The task: among 12 films with (0001) faces, find one with a work function of 4.659 eV, give or take 0.040 eV. Each candidate is calculated separately with r2SCAN, using the unnamed plane-wave code. We start from the mean nearest-neighbour distance of the candidates, which earlier calculations provide:

```
candidate        crystal structure                     film  mean nearest-neighbour distance (Å)
W4Mo(0001)                    R-3m                   18.2 Å                                 2.65
Ti4Al3(0001)                P6_3/m                   11.2 Å                                 2.73
Ni(0001)                      R-3m                   12.0 Å                                 2.45
Cu2Sn3(0001)                     –  13 Å, Sn at the surface                                 2.63
AlGa8Ni6(0001)                 R-3                    9.7 Å                                 2.40
Pt2Si3(0001)              P6_3/mmc                   18.1 Å                                 2.44
Mg2PtSn(0001)             P6_3/mmc                   16.9 Å                                 2.72
Co(0001)                         –  10 Å, Co at the surface                                 2.42
Hf5Sn6Pb4(0001)                  –  13 Å, Pb at the surface                                 2.95
InNi3(0001)               P6_3/mmc                    6.2 Å                                 2.51
TaSiGe(0001)                     –   9 Å, Si at the surface                                 2.53
TaGe2(0001)                 P6_222                   17.9 Å                                 2.61
```

This trend holds for films with (0001) faces in earlier results: a larger mean nearest-neighbour distance mostly comes with a smaller work function. It helps us decide which candidate to try.

Starting with Cu2Sn3(0001), we get 4.330 eV. Being below the target, the result points to a smaller mean nearest-neighbour distance. For TaSiGe(0001) (mean nearest-neighbour distance 2.53 Å), the calculation gave 4.481 eV. The last two results define a straight line that meets the target at a mean nearest-neighbour distance of around 2.41 Å. The nearest remaining crystal is Co(0001) (2.42 Å), which gives 5.024 eV. From the last two results, a straight line points to a mean nearest-neighbour distance of about 2.49 Å. Among those left, InNi3(0001) is closest with 2.51 Å. The calculation gives 4.660 eV. This crystal fits the target, and the search is done.